Among 13 crystals of space group I4/m, we look for one whose electronic permittivity is 4.75, allowing 0.06. Each candidate's electronic permittivity is calculated in turn using PBEsol in VASP 6.6.1.

From earlier calculations, the minimum direct gap of each candidate is already known, and the values are listed below.

```
candidate  minimum direct gap (eV)
Sr2ZrSnO6                     4.09
Sr2TaInO6                     4.17
Sr2TaAlO6                     3.59
Ca2ZnMoO6                     2.17
Sr2NbBiO6                     2.11
Sr2TaGaO6                     4.09
La2AlGaO6                     3.62
Ba2ZrPbO6                     2.19
Ba2CaWO6                      2.93
Mg2ZrTiO6                     2.53
Sr2ZnWO6                      3.20
La2ScAlO6                     3.45
Sc4InN5                       1.44
```

For crystals of space group I4/m, earlier results indicate that the minimum direct gap and the electronic permittivity mostly move in opposite directions, with a larger minimum direct gap going with a lower electronic permittivity. We let this guide the search. Beginning with Sc4InN5, we find an electronic permittivity of 10.07. Since the result is above the target, we turn to a crystal with a larger minimum direct gap, namely Sr2ZrSnO6 (4.09 eV). It gives 4.37. That is too low, so the next candidate should have a smaller minimum direct gap: La2AlGaO6, with 3.62 eV, which gives 4.78. The search is thus finished after three runs, since this crystal is the one we set out to find.